Let us find the biaxial strain in the (0001) plane at which Ni2Pt (P-3m1) reaches a volume per atom of 12.3 Å³, to within 0.1 Å³. We try settings one at a time, calculating each with VASP at the PBEsol level. The available settings are limited to -3, -2, -1 and 0 %.

As a starting point we take −2 %, which gives 12.0 Å³. The value so far is too low. Since stretching a crystal usually gives it more volume, the next setting should be −1 %. It gives 12.1 Å³.

We moved in the right direction, just not far enough. The next run, at 0 %, gives 12.3 Å³. This meets the target of 12.3 Å³ within the tolerance, which took three runs in all.